Search of films with (001) faces for a given electron affinity

Goal: among 9 films with (001) faces, find one with an electron affinity of 4.59 eV, within 0.10 eV. Electron affinity is calculated one candidate at a time with PBE in SIESTA. The crystal structures used here had been relaxed with PBEsol. Band gap of the candidates, from earlier calculations:

| candidate | crystal structure | film | band gap (eV) |
|---|---|---|---|
| HfTiO4(001) | P2_1 | 5.1 Å | 2.867 |
| La2CdSnO6(001) | P2_1/c | 12.0 Å | 1.793 |
| AlGaO3(001) | C2/m | 16.7 Å | 1.927 |
| SrZrO3(001) | Pnma | 8.6 Å | 3.535 |
| BaZrS3(001) | Pnma | 13.9 Å | 0.937 |
| Al4GeO8(001) | C2/m | 15.1 Å | 2.004 |
| WPbO4(001) | I4_1/a | 11.9 Å | 2.932 |
| ScTaO4(001) | C2/m | 19.5 Å | 3.407 |
| Na2CdSnS4(001) | I-42m | 13.1 Å | 0.735 |

Earlier results on films with (001) faces show a trend: where band gap is larger, electron affinity is mostly smaller. Candidates are chosen with this in mind.

AlGaO3(001) is run first and gives 4.70 eV. This is too high, so a crystal with a larger band gap comes next: HfTiO4(001), whose band gap is 2.867 eV. It gives 1.70 eV. The last two points, joined by a straight line, reach the target at band gap ≈ 1.961 eV. Next Al4GeO8(001) (2.004 eV): 4.62 eV. That matches the target of 4.59 eV, so this crystal is the answer. Search closed after three runs.